# Which pressure gives ScZnAlC2 (P-4m2) the minimum direct gap I want

This page records a search for the pressure that brings the minimum direct gap of ScZnAlC2 (P-4m2) to 0.315 eV (tolerance 0.007 eV), using PBEsol in SIESTA. I have 0, 4, 8 and 12 GPa to choose from when setting up runs, and nothing in between.

The first run, at 4 GPa, gives 0.394 eV. That is too high, and one run does not show which way to go, so I tried 8 GPa. It gives 0.350 eV. By a straight line through the two latest results the target lies at about 11.2 GPa. At 12 GPa, the closest available, I get 0.311 eV. This lies within the tolerance, which ends the search after three runs.